# The maximum zone-centre phonon frequency without LO shift of crystals of space group P4/mmm and a search for a target value

We search 12 crystals of space group P4/mmm for one with a maximum zone-centre phonon frequency without LO shift of 1752 cm⁻¹. A deviation of up to 60 cm⁻¹ is accepted. Each candidate is calculated in turn with PBEsol in VASP. For each candidate, earlier calculations provide the volume per atom. The table collects these values.

```
candidate  volume per atom (Å³)
Cs2LiBiI6                 44.22
AlH2F                     10.47
TiRu6Mo                   13.81
TaPd                      15.76
ZrTaGe2                   18.56
CdZnS2                    17.98
CdSnS2                    21.58
ZnGaNi2                   11.69
SrMg2Al                   26.42
CaMgCl4                   22.46
Zn3BN3                    10.29
HfCo2Si                   12.47
```

Among crystals of space group P4/mmm, a larger volume per atom mostly goes with a lower maximum zone-centre phonon frequency without LO shift. Earlier results show this. We use it to choose the next candidate.

1. The search begins with ZrTaGe2, which gives 290 cm⁻¹.
2. The result is too low. The search moves to a smaller volume per atom. The next candidate is Zn3BN3, at 10.29 Å³. It yields 1716 cm⁻¹.

This is within the tolerance of the target. This crystal is the one we were looking for.